At what thickness of a film with (11-20) faces does the band gap of ZnCdSeS (R3m) reach 2.789 eV, within 0.020 eV? Calculations with HSE06@PBE in GPAW answer this question. A separate relaxation with PBEsol supplied the crystal structures. Calculations can be run only at the settings 6, 8, 10 and 12 Å.

We begin at 8 Å. The result is 2.701 eV. This is too low. One run does not show which way to go, so a second run follows at 6 Å. It gives 2.778 eV. This value is close enough to the target of 2.789 eV. No further run is needed.